Using PET-OMat-S in UPET 0.3.1, we seek the strain along [11-20] under uniaxial stress for which the transverse strain of InAuO2 (P6_3/mmc) comes to 0.62 %, allowing a tolerance of 0.06 %. Runs were possible at -2.4, -1.2, +1.2 and +2.4 % and at no other settings, which limits the question to these points.

The search opens with a run at −1.2 %, which gives 0.33 %. The value so far was too low. Because a crystal that is stretched in one direction usually shrinks across it, the next run used −2.4 %, which gave 0.66 %. This meets the target of 0.62 % within the tolerance, and the search stops. Interpolated between the calculated settings, the point giving exactly 0.62 % lies at about −2.25 %.